At what strain along [001] under uniaxial stress does the volume per atom of Al2AsP (P-4m2) come to 21.248 Å³, within 0.020 Å³? This is settled by calculations with VASP using PBE+D3(BJ). Because runs can be performed only at -3, -1.5, 0, +1.5 and +3 %, the discussion that follows is confined to these settings.

At 0 %, the initial calculation yields 21.455 Å³. The result so far was too high, and since stretching a crystal usually gives it more volume, the next run used -1.5 %, which gave 21.347 Å³.

A straight line through the last two runs reaches the target at about -2.9 %, and the nearest available setting, -3 %, gives 21.246 Å³. This value is within the tolerance of the target, so no further runs were needed, and the search was complete after three runs.